### Searching crystals of space group P-3m1 for a wanted maximum zone-centre phonon frequency without LO shift

I looked for a maximum zone-centre phonon frequency without LO shift of 569.63 cm⁻¹, within 20.00 cm⁻¹, among 10 crystals of space group P-3m1. Each candidate was calculated in turn, using SevenNet-0 in SevenNet 0.13.0. The table lists the bulk modulus of every candidate. These values come from earlier calculations.

| candidate | bulk modulus (GPa) |
|---|---|
| CoAu5Sn6 | 77 |
| Al6Co2NiRu3 | 197 |
| Ti2NbN3 | 263 |
| LaCe2O3 | 135 |
| AgAu5Sn6 | 67 |
| Sc3C2I | 103 |
| ZrMoN2 | 342 |
| Sn3TeSe2 | 40 |
| NiPdSn2 | 107 |
| LaLu2BiO6 | 136 |

I chose by bulk modulus. In earlier results for crystals of space group P-3m1, crystals with a higher bulk modulus mostly have a higher maximum zone-centre phonon frequency without LO shift.

First up was AgAu5Sn6. The result was 104.96 cm⁻¹.

The result was below the target. So I went to a higher bulk modulus and chose Ti2NbN3 (263 GPa). That gave 583.30 cm⁻¹.

That matches 569.63 cm⁻¹ within the tolerance. This is the one. It took two runs.